Question: at which strain along [001] under uniaxial stress does the uniaxial stress of BaS (rock salt) reach -0.94 GPa, within 0.20 GPa? Calculations with PBEsol in VASP 6.6.1 are used to answer it. The available settings are restricted to -2, -1, +1 and +2 %.

Starting point: +1 %, with a result of 0.94 GPa.

The current value is too high. Since more stretching needs more tensile stress, the next run moves to -2 %, which gives -2.29 GPa.

By a linear estimate through the last two points, the target lies at about -0.7 %. The next run uses -1 % and yields -1.07 GPa.

That lies within the tolerance, so no further run is needed. Total: three runs.